Among 11 crystals of space group Cm, a crystal with a mean nearest-neighbour distance of 2.6008 Å, within 0.0300 Å, was sought. The mean nearest-neighbour distance was calculated for one candidate at a time with PBE in VASP. Known values of the mean atomic mass for the candidates are as follows.

| candidate | mean atomic mass (u) |
|---|---|
| TaNb2AsP2 | 83.94 |
| AlGa2InSb4 | 96.04 |
| TaVCN | 64.48 |
| AlGaInSb2As | 88.33 |
| Si4Ge2Sn3C3 | 54.15 |
| ZrNb2WN4 | 64.61 |
| InBN2 | 38.41 |
| ZrHf5C5N | 88.14 |
| Al2Ga2AsP3 | 45.16 |
| WMoPb4O10 | 79.29 |
| Sr2Ge2As3Cl3 | 65.16 |

For crystals of space group Cm, earlier results indicate that the mean nearest-neighbour distance tends to be larger when the mean atomic mass is higher. This was used to select the next candidate.

First, TaVCN was calculated. The result is 2.1287 Å.

Since the value falls short of the target, AlGa2InSb4 was taken next because of its higher mean atomic mass of 96.04 u. The result is 2.7088 Å.

A straight line through the last two results puts the target at a mean atomic mass of about 90.16 u. Of the remaining candidates, AlGaInSb2As (88.33 u) comes nearest and gives 2.6088 Å.

This crystal is the one sought, and the search ends after three runs.